# Finding the biaxial strain in the (110) plane that gives ScAl3 (Cu3Au type) a chosen volume per atom

At which biaxial strain in the (110) plane does the volume per atom of ScAl3 (Cu3Au type) reach 16.9 Å³, within 0.1 Å³? Calculations with PBEsol in the unnamed code answer this. Runs can be made at -4.5, -3, -1.5 and 0 % only.

At −4.5 %, the first result is 15.8 Å³. So far the value was too low. The search moved to −3 % because stretching a crystal usually gives it more volume. This run gave 16.1 Å³. The last two runs define a straight line. It meets the target at about +1.0 %. The next run is at 0 %, the nearest setting. The result is 16.9 Å³. This is close enough to the target. The search took three runs in all.

A full list of the runs follows. The table keeps the order in which they were made.

```
strain (%)	volume per atom (Å³)
-4.5	15.8
-3	16.1
0	16.9
```